Goal: a maximum zone-centre phonon frequency without LO shift of 158 cm⁻¹, within 20 cm⁻¹, among 10 crystals of three elements. Method: PBE+D3 in CP2K 2026.2, applied to one candidate after another.

For each candidate, earlier calculations provide the mean nearest-neighbour distance. These values are collected below.

```
candidate             mean nearest-neighbour distance (Å)
GaBP2 (R3m)                                        2.0743
Cd2SeS (R3m)                                       2.5786
In2AsP (P-4m2)                                     2.6040
ZnSnN2 (R3m)                                       2.0660
Cd2TeS (P3m1)                                      2.6272
In2SeS (P-3m1)                                     2.6097
BaICl (half-Heusler)                               3.4163
In2AsP (P3m1)                                      2.5989
SiPbP2 (P3m1)                                      2.3606
Zn3SeS2 (P3m1)                                     2.3538
```

Earlier results on crystals of three elements help here. Where the mean nearest-neighbour distance is larger, the maximum zone-centre phonon frequency without LO shift is mostly lower. The next candidate is chosen on this basis.

The first candidate is GaBP2. Its maximum zone-centre phonon frequency without LO shift comes out as 726 cm⁻¹. Above the target, so we move to a larger mean nearest-neighbour distance. Cd2TeS (2.6272 Å) yields 253 cm⁻¹. The result is too high. BaICl has a larger mean nearest-neighbour distance, namely 3.4163 Å. It comes out at 109 cm⁻¹. The search ends here without a match. From the results so far and the rule that guided the search, the wanted crystal should have a mean nearest-neighbour distance between 2.6272 Å and 3.4163 Å. None of the untried candidates has a mean nearest-neighbour distance in that range. The closest result was that of BaICl, at 109 cm⁻¹.